The task is to bring the minimum direct gap of Li4TeO5 (P-1) to 3.088 eV, within 0.005 eV, by changing the biaxial strain in the (010) plane. Each run is a PBEsol calculation in VASP. We can only run the calculation at -4.5, -3, -1.5 and 0 %. No other settings are available.

The first setting is 0 %. It gives 3.040 eV.

We started at an extreme setting. The value there is too low. This leaves settings on one side only. Next comes -3 %, with a result of 3.124 eV.

A linear estimate puts the target at about -1.7 %. We choose the nearest setting, -1.5 %. The run gives 3.089 eV.

It is within the tolerance. So three runs were enough to reach the target.